Finding the share of Na replaced by Li that gives NaCl (rock salt) a chosen band gap

We searched for the share of Na replaced by Li that gave NaCl (rock salt) a band gap of 6.05 eV, within 0.07 eV. The calculations used PBE+D3(BJ) in CP2K 2026.2. We could run the calculations at 0, 25, 50, 75 and 100 % and at no other settings.

A first run at 50 % came out at 5.68 eV. That was too low. One run did not show which way to go, so we tried 0 %. It gave 5.21 eV. We drew a straight line through the last two results. It hit the target near 89 %. We ran the closest setting, 100 %, and got 6.65 eV. The runs at 50 % and 100 % bracketed the target. The next run was at 75 %, in between. It gave 6.06 eV. That met the tolerance. The search was over after four runs.